**Adjustment of biaxial strain in the (001) plane to reach a set volume per atom for Fe5CoNi4 (P2/m)**

The question was at which biaxial strain in the (001) plane the volume per atom of Fe5CoNi4 (P2/m) would be 11.25 Å³, with a tolerance of 0.02 Å³. It was answered by runs with PET-OMat-S in UPET. At no setting other than -0.5, 0, +0.5 and +1 % was a run possible.

At 0 %, the starting point, the result was 11.20 Å³. The result up to this point was too low. Because stretching a crystal usually gives it more volume, the setting was changed to +0.5 %. This gave 11.29 Å³. 0 % and +0.5 % were neighbouring settings, and the target of 11.25 Å³ lay between their results, but neither result was within the tolerance. The closer one came from +0.5 %, with 11.29 Å³. A straight line between the two results reached 11.25 Å³ at about +0.28 %.